Finding the biaxial strain in the (001) plane that gives MgZnAl4O8 (Cm) the wanted density

Using SevenNet-l3i5 in SevenNet, I search for the biaxial strain in the (001) plane at which the density of MgZnAl4O8 (Cm) equals 3.895 g/cm³, within 0.005 g/cm³. The settings at which I am able to carry out runs are -1.5, -0.75, 0, +0.75 and +1.5 %.

I begin at 0 %, which gives 3.844 g/cm³. My result is too low at this point. Since stretching a crystal usually lowers its density, the next setting should be -0.75 %. It gives 3.870 g/cm³.

A straight line through the last two runs reaches the target at about -1.47 %. The nearest setting available is -1.5 %, which gives 3.895 g/cm³. That is close enough to the target of 3.895 g/cm³, and I stop after three runs.